## Al2NiPt (P2_1): solving for the biaxial strain in the (010) plane at a wanted in-plane stress

Target: in-plane stress of Al2NiPt (P2_1) equal to 2.1 GPa within 0.5 GPa, varying biaxial strain in the (010) plane. Method PBE, code CP2K 2026.2. The setting can only take the values -1.6, -0.8, +0.8 and +1.6 %.

Starting at +1.6 % gives 4.5 GPa.

The value so far is too high. Since more stretching needs more tensile stress, the next setting to try is +0.8 %, which gives 2.3 GPa.

The target was 2.1 GPa, and this result is within the tolerance, which ends the search.